I go through 8 crystals that contain niobium one by one, calculating the density of states near the Fermi level with LDA+SOC in FLEUR, until one is within 0.010 states/eV per atom of 0.335 states/eV per atom. Structure relaxation was done earlier, with r2SCAN. I already have the mean atomic mass for each of them:

```
candidate          mean atomic mass (u)
HfNbC2 (P4/mmm)                   73.85
ZrNbC2 (P4/mmm)                   52.04
NbAlC2 (P4/mmm)                   35.98
Ta3Nb2 (I4/mmm)                  145.73
TiNbC2 (P4/mmm)                   41.20
NbS (NiAs type)                   62.48
Ta2NbMo3 (P4/mmm)                123.78
TaNbC2 (P4/mmm)                   74.47
```

In earlier results for crystals that contain niobium, mean atomic masses and densities of states near the Fermi level mostly rise together, a higher mean atomic mass with a higher density of states near the Fermi level. That guides which candidate I try. For HfNbC2, the first candidate, the density of states near the Fermi level is 0.308 states/eV per atom. That is below the target. I move to a higher mean atomic mass and take TaNbC2 (74.47 u), which gives 0.342 states/eV per atom. This is the crystal I was looking for, and the search ends after two runs.